Searching crystals of space group P-3m1 that contain antimony for a chosen basal-plane thermal expansion coefficient at 300 K

This search goes through 8 crystals of space group P-3m1 that contain antimony to find one with a basal-plane thermal expansion coefficient at 300 K of 11.76 ×10⁻⁶/K, within 0.10 ×10⁻⁶/K. The basal-plane thermal expansion coefficient at 300 K is calculated with PBEsol in VASP 6.6.1, one candidate at a time. Earlier calculations give the formation energy of each candidate, listed in the table below.

| candidate | formation energy (eV/atom) |
|---|---|
| Mg3Sb2 | -0.3709 |
| CuPtSb2 | -0.2738 |
| BaMg2Sb2 | -0.7806 |
| NiCuSb2 | -0.1809 |
| CaCd2Sb2 | -0.4530 |
| SrMg2Sb2 | -0.7575 |
| CuPdSb2 | -0.2545 |
| CaMg2Sb2 | -0.7198 |

Earlier results for crystals of space group P-3m1 that contain antimony show that those with a higher formation energy mostly have a larger basal-plane thermal expansion coefficient at 300 K. We can use this to guide the choice.

The first candidate is CaMg2Sb2, and its basal-plane thermal expansion coefficient at 300 K comes out as 12.34 ×10⁻⁶/K.

Because the result is too high, we choose BaMg2Sb2, whose formation energy of -0.7806 eV/atom is lower. Its result is 11.78 ×10⁻⁶/K.

That value is close enough to the target of 11.76 ×10⁻⁶/K, and this crystal is the one the search was after. It took two runs.